## A search of crystals with the zinc-blende structure for a prescribed mean nearest-neighbour distance

This section searches 9 crystals with the zinc-blende structure for a mean nearest-neighbour distance of 2.258 Å within 0.020 Å, calculating one candidate at a time with BLYP in VASP.

The following table lists the candidates together with the mean atomic mass of each, already known.

```
candidate	mean atomic mass (u)
AlSb	74
MgO	20
BN	12
GaAs	72
ZnS	49
BP	21
BAs	43
BeS	21
BeSe	44
```

Among crystals with the zinc-blende structure, a higher mean atomic mass has mostly gone with a larger mean nearest-neighbour distance in earlier results, and the choice is made accordingly.

The first calculation, for ZnS, yields a mean nearest-neighbour distance of 2.400 Å.

Since the value is too high, the search moves to a lower mean atomic mass and takes BAs (43 u), which yields 2.114 Å.

A straight line through the last two results places the target at a mean atomic mass of about 46 u. Of the remaining candidates, BeSe comes nearest (44 u), and it gives 2.271 Å.

With this result the search among the crystals is complete, after three runs.